## Matching a wanted effective hole mass within crystals of four elements

The aim here is to find, among 9 crystals of four elements, one with an effective hole mass of 0.589 mₑ to within 0.060 mₑ. Each candidate gets its own PBEsol calculation in Quantum ESPRESSO 7.5, one after the other. From previous calculations we know the minimum direct gap for every candidate. Here they are:

```
candidate,structure,minimum direct gap (eV)
ScAlInN3,I4mm,0.9
AlGaIn2P4,P-4m2,1.3
NaScSe2O6,Pnma,3.9
K2SnPbO3,C2,1.2
Al2Ga3As2P3,Imm2,1.4
BaW2PbO8,I-4,3.8
Ba2ZnWO6,Fm-3m,3.1
Al5GaSb2P4,Cm,0.6
Ba3Ta2PbO9,P-3m1,2.6
```

For crystals of four elements, past results suggest that a larger effective hole mass usually comes with a larger minimum direct gap. We pick candidates with that in mind.

1. Our first calculation, for Al5GaSb2P4, gives 0.282 mₑ.
2. The value is too low, so we went for K2SnPbO3, which has a larger minimum direct gap of 1.2 eV. It gives 0.230 mₑ.
3. For K2SnPbO3 the result moved away from the target, which shows that the minimum direct gap alone does not settle it. The search continues. To bring the value up to the target, we chose a crystal with a larger minimum direct gap, namely Al2Ga3As2P3 at 1.4 eV. The result is 0.209 mₑ.
4. The result for Al2Ga3As2P3 moved away from the target, against the rule of thumb, so the minimum direct gap is not all that matters. We carry on with the search. To bring the value up to the target, we chose a crystal with a larger minimum direct gap, namely Ba3Ta2PbO9 at 2.6 eV. The result is 0.560 mₑ.

This is the one we were looking for, found after four runs.